The question is at which shear strain between [100] and [010] the mean nearest-neighbour distance of NiPtSi2 (Pm) reaches 2.3235 Å, within 0.0005 Å. Calculations with PBEsol in VASP answer it. Runs can be carried out at 0, +1.5, +3 and +4.5 % and at no other settings.

The first run is at 0 %. It gives 2.3262 Å.

With the starting setting at the edge of what is available and its result above the target, the search can only proceed in one direction. It moves to +3 %, where the calculation returns 2.3206 Å.

By a linear estimate, the target lies at about +1.4 %. We take the nearest available setting, +1.5 %. The result is 2.3234 Å.

The result falls inside the tolerance. The search is complete.

The table below gives each run in turn. The sequence matches the order of the work.

| strain (%) | mean nearest-neighbour distance (Å) |
|---|---|
| 0 | 2.3262 |
| 3 | 2.3206 |
| 1.5 | 2.3234 |